This entry searches 8 crystals of space group Immm for an effective hole mass of 0.36 mₑ, allowing a deviation of 0.04 mₑ. Each candidate is calculated separately with r2SCAN+rVV10 in the unnamed code.

Earlier calculations provide the band gap for every candidate. These values are given in the following table.

| candidate | band gap (eV) |
|---|---|
| Sc4InN5 | 0.98 |
| YSc4N5 | 0.33 |
| Sc4GaN5 | 0.79 |
| SiGe3Sn4O16 | 2.12 |
| Sc4AlN5 | 0.60 |
| SiGeSn2O8 | 2.39 |
| Si3GeSn4O16 | 2.70 |
| SnSiO4 | 3.13 |

The selection is guided by a trend found earlier for crystals of space group Immm: those with a larger band gap tend to have a larger effective hole mass. The first candidate is SiGeSn2O8, for which the effective hole mass comes out as 1.47 mₑ. As the result exceeds the target, the next candidate should have a smaller band gap. YSc4N5, with 0.33 eV, gives 0.36 mₑ. Its value lies within the tolerance, and this crystal is accordingly the one that was sought. The search required two runs.